## A target density of states near the Fermi level among films that contain cobalt

Among 11 films that contain cobalt, which reaches a density of states near the Fermi level of 0.658 states/eV per atom to within 0.030 states/eV per atom? Calculations with VASP at the PBE level, one crystal at a time, decide it.

Earlier calculations give the mean nearest-neighbour distance of each candidate:

```
candidate       crystal structure                    film  mean nearest-neighbour distance (Å)
Fe3Co2Pt(110)              P4/mmm                   3.9 Å                                 2.42
Al2CoNi(100)               I4/mmm                   6.1 Å                                 2.45
AlCo2Ni(100)               I4/mmm                   5.3 Å                                 2.47
CoSbO4(100)                 I-4m2                   7.8 Å                                 1.92
CoPt(110)                  P4/mmm                   9.5 Å                                 2.61
TiCo2Pt(110)                    –  8 Å, Pt at the surface                                 2.52
CoAuAs2(10-10)              P-3m1                  13.3 Å                                 2.44
CoCu2(110)               fluorite                   5.9 Å                                 2.36
CoNiAs2(10-10)              P-3m1                   9.4 Å                                 2.35
CoRuSi2(100)                 P2_1                   9.2 Å                                 2.32
Fe2CoNiB2(110)               Fmm2                   7.2 Å                                 2.04
```

Earlier results show that, for films that contain cobalt, the density of states near the Fermi level is mostly higher when the mean nearest-neighbour distance is larger. This guides which candidate comes next.

The first candidate is TiCo2Pt(110), with a density of states near the Fermi level of 1.138 states/eV per atom. Too high. Next is CoRuSi2(100), with the smaller mean nearest-neighbour distance of 2.32 Å, giving 0.498 states/eV per atom. From a straight line through the last two points, the mean nearest-neighbour distance should be near 2.37 Å. We choose CoCu2(110), with 2.36 Å, and obtain 1.148 states/eV per atom. Above the target, hence CoNiAs2(10-10) next, whose mean nearest-neighbour distance of 2.35 Å is smaller. Result: 0.651 states/eV per atom. The result is within tolerance, so this is the crystal sought, and the search ends after four runs.